Search over biaxial strain in the (0001) plane for a target volume per atom in Cd2SeS (P3m1)

Sought here is the biaxial strain in the (0001) plane at which Cd2SeS (P3m1) attains a volume per atom of 27.29 Å³, within 0.08 Å³, as calculated with PBE in VASP. Only the following settings are available for the runs: -3.6, -2.4, -1.2 and 0 %.

At 0 %, the first run gives 27.93 Å³. Because stretching a crystal usually gives it more volume, a value that is too high calls for a move toward -1.2 %. The run there gives 27.54 Å³. According to a straight line through the last two runs, about -2.0 % should meet the target. The run at -2.4 %, the closest setting, gives 27.15 Å³. Neither -2.4 % nor -1.2 % comes within the tolerance, although their results enclose 27.29 Å³ and no setting lies between them. Of the two, -2.4 % is closer, with 27.15 Å³. Interpolating linearly gives about -2.0 % as the point where 27.29 Å³ would be reached.

For reference, the complete set of runs is tabulated here in chronological order.

| strain (%) | volume per atom (Å³) |
|---|---|
| 0 | 27.93 |
| -1.2 | 27.54 |
| -2.4 | 27.15 |